For SrH2 (Pnma), the thickness of a film with (001) faces yielding an electron affinity of 1.245 eV to within 0.004 eV is sought. RPBE calculations with Quantum ESPRESSO are used for this purpose. All calculations were carried out on structures previously relaxed with r2SCAN. Only the settings 7.2, 10.8, 14.4 and 18 Å were accessible to the calculations.

The first run, at 14.4 Å, gives 1.236 eV. This falls short of the target, and with only one run available the direction of change is unknown. A run at 7.2 Å gives 1.333 eV. A setting between 7.2 Å and 14.4 Å, where the target is bracketed, is tried next: at 10.8 Å, 1.245 eV is obtained. The result falls within the tolerance, and the search was terminated at this point.